Our target is a mean nearest-neighbour distance of 2.475 Å for Si3Ge4Sn (Pmm2), within 0.001 Å. We vary the biaxial strain in the (001) plane and calculate each setting with GFN1-xTB in tblite 0.8.0. Here the calculation accepts only a few settings, namely -1, 0, +1 and +2 %.

We start with 0 % and obtain 2.467 Å.

So far the result is too low. We know that stretching a crystal usually moves its atoms apart. This points us to +1 %, and the run there gives 2.474 Å.

We are now within the tolerance, so no further run is needed. The search takes two runs in total.